The longitudinal speed of sound is to be calculated with SevenNet-0 in SevenNet, one crystal at a time, until one of 9 crystals of space group C222 is found with a value of 2.83 km/s, within 0.10 km/s. The mean nearest-neighbour distance of each candidate is known from earlier calculations and is listed in the table below.

| candidate | mean nearest-neighbour distance (Å) |
|---|---|
| CoAuSn8 | 2.72 |
| Ga6P5N | 2.26 |
| In6SbAsP4 | 2.62 |
| Zr2HfNbO8 | 2.07 |
| AlIn3Tl2Sb6 | 2.82 |
| Zr2GeO6 | 1.86 |
| Al6P5N | 2.19 |
| In6P5N | 2.43 |
| CuAuSn8 | 2.83 |

Among crystals of space group C222, a larger mean nearest-neighbour distance has mostly gone together with a lower longitudinal speed of sound in earlier results. The search uses this as a guide.

The first run is for In6P5N and gives 4.26 km/s.

Because the last result exceeds the target, CoAuSn8 is taken next for its larger mean nearest-neighbour distance of 2.72 Å. Its result is 2.80 km/s.

This crystal is the one that was looked for, so the search ends here.